Strain along [010] under uniaxial stress as a means of setting the transverse strain of HfTiMo2 (P2/m)

At what strain along [010] under uniaxial stress does the transverse strain of HfTiMo2 (P2/m) reach 0.7 %, within 0.1 %? We answer this with PBEsol calculations in VASP. Runs are limited to -1.6, -0.8, +0.8 and +1.6 %, and no intermediate settings are available.

A first calculation is made at +1.6 % and gives -0.6 %. Physically, a crystal that is stretched in one direction usually shrinks across it. As the value so far is too low, the next run was made with +0.8 %, which yields -0.3 %. A straight line through the last two runs reaches the target at about -1.87 %. The nearest available setting is -1.6 %, which gives 0.6 %. With this, the target of 0.7 % is met within the tolerance, and the search stops here.